Searching crystals that contain indium for a target formation energy

The aim here is to find, among 12 crystals that contain indium, one with a formation energy of −2.0785 eV/atom to within 0.0900 eV/atom. Each candidate gets its own PW91 calculation in SIESTA, one after the other. Here is the mean nearest-neighbour distance of every candidate, as found in earlier calculations.

```
candidate	mean nearest-neighbour distance (Å)
In4As3P (Cm)	2.6399
In7As2P3N2 (Imm2)	2.4691
GaIn2Sb3 (Imm2)	2.7667
InN (zinc blende)	2.2041
ScInO3 (C2/m)	2.0719
AlIn2Sb2P (P3m1)	2.6625
AlInCu2O4 (P2/m)	1.9126
AlInO3 (R-3c)	1.9676
Sc9InSn2B3 (P-3m1)	2.5211
Mg5In (R32)	3.1820
VInO4 (I4_1/a)	1.8313
GaInO3 (P6_3/mmc)	2.0253
```

For crystals that contain indium, past results suggest that a higher formation energy usually comes with a larger mean nearest-neighbour distance. We pick candidates with that in mind. We began with Mg5In, whose formation energy comes out at −0.0494 eV/atom. The value is too high, so we went for InN, which has a smaller mean nearest-neighbour distance of 2.2041 Å. It gives −0.0499 eV/atom. The result is above the target, so the next pick has a smaller mean nearest-neighbour distance. That is VInO4, with 1.8313 Å, and it gives −2.0342 eV/atom. This is the one we were looking for, found after three runs.